### Picking a crystal with a set density from crystals of space group Cm that contain arsenic

The aim is to find, among 10 crystals of space group Cm that contain arsenic, a crystal with a density of 5.225 g/cm³ within 0.060 g/cm³. Candidates are calculated one after another with PBEsol in VASP 6.6.1. The table below lists the mean atomic mass of each candidate, which is already known.

```
candidate	mean atomic mass (u)
Ga2In4Sb3As3	99.1
TaNb3As4	94.9
AlGa2In2SbAs4	81.8
Al4Ga2As5P	54.4
Al5Ga3As5N3	47.5
Al3InSb2AsP	68.1
Ga5SbAs4	77.0
AlInAsP	61.9
Al2GaAsP2	43.4
AlIn2Sb2As	95.8
```

Among crystals of space group Cm that contain arsenic, a higher mean atomic mass mostly goes with a higher density, according to earlier results. The search uses this to choose the next candidate. First in line is Ga2In4Sb3As3, with a calculated value of 5.600 g/cm³. Since the value is too high, we turn to TaNb3As4, with a lower mean atomic mass of 94.9 u. The result is 9.191 g/cm³. The result for TaNb3As4 moved away from the target, against the rule of thumb, so the mean atomic mass does not account for everything. The search goes on. To bring the value down, the search moves to a lower mean atomic mass. With 43.4 u, Al2GaAsP2 is chosen, and it gives 3.408 g/cm³. Next comes AlInAsP, whose mean atomic mass of 61.9 u is closest to the linear estimate of 59.6 u. Its result is 4.279 g/cm³. A linear estimate based on the last two results points to a mean atomic mass of about 82.0 u, and AlGa2In2SbAs4, the nearest remaining candidate at 81.8 u, yields 5.224 g/cm³. The result is close enough to 5.225 g/cm³, so this crystal is the one the search was looking for.